Matching of a target maximum zone-centre phonon frequency without LO shift within a set of crystals that contain nickel

Which of 11 crystals that contain nickel has a maximum zone-centre phonon frequency without LO shift of 393 cm⁻¹, to within 10 cm⁻¹, is determined by calculating one candidate after another with PBE in the unnamed plane-wave code.

The candidates are listed below together with their mean atomic masses, which are known in advance.

```
candidate	structure	mean atomic mass (u)
Al2NiRu	P4/mmm	53.43
Ni8Si7Ge	Pm	46.17
Ni3PdSi4	P2_1/m	49.35
NiCu6Pt	Fm-3m	79.38
Ni2Pt2Si3Ge	P4mm	83.05
Ti2NiIrGe2	Pmn2_1	81.98
VNi2Sb	Heusler	72.52
In2NiAg	F-43m	99.05
In4Ni	I4/mmm	103.59
Ni6Sn2P	P-62m	68.95
ZnNiCu2	P4/mmm	62.79
```

Earlier results for crystals that contain nickel show that those with a higher mean atomic mass mostly have a lower maximum zone-centre phonon frequency without LO shift. This was used to guide the choice of candidates. The calculation for Ti2NiIrGe2, chosen as the first candidate, gives 294 cm⁻¹. Since the value is too low, the search moves to a lower mean atomic mass. For ZnNiCu2, with 62.79 u, 244 cm⁻¹ is obtained. Contrary to the expected trend, the value for ZnNiCu2 lies further from the target. This shows that the mean atomic mass is not the only relevant factor, and further candidates are calculated. A crystal with a lower mean atomic mass is required because the result lies below the target. Ni8Si7Ge, with a mean atomic mass of 46.17 u, is calculated next and gives 393 cm⁻¹. As this value lies within the tolerance of the target, the search among the crystals was concluded with this candidate.